We searched 14 crystals of space group Pm-3m that contain fluorine for one with a density of 2.38 g/cm³, within 0.10 g/cm³, computing the density of each candidate in turn with PET-MAD-S 1.6 in UPET. The candidates and their known mean atomic mass are as follows.

| candidate | mean atomic mass (u) |
|---|---|
| Ca3AsF3 | 36 |
| K3NaF4 | 27 |
| Na4H3F | 14 |
| Ca3MgF8 | 25 |
| Ca3PbF8 | 40 |
| CaMg3F8 | 22 |
| SrCd3F8 | 48 |
| Ba3CdF8 | 56 |
| BaSr3F8 | 46 |
| Ca3PF3 | 30 |
| Zn3CdF8 | 38 |
| Cs3RbF4 | 70 |
| Na4Br3F | 44 |
| KNa3F4 | 23 |

In earlier results for crystals of space group Pm-3m that contain fluorine, the density was mostly higher where the mean atomic mass was higher. The search uses this as a guide. Starting with Na4Br3F, we obtain 3.08 g/cm³. The value is above the target, and the next candidate therefore has a lower mean atomic mass. For Ca3AsF3, with 36 u, the result is 2.71 g/cm³. Joining the last two results by a straight line suggests a mean atomic mass of roughly 29 u. The closest remaining candidate is Ca3PF3, at 30 u, which yields 2.35 g/cm³. That is close enough to the target, 2.38 g/cm³, and the search ends with this crystal after three runs.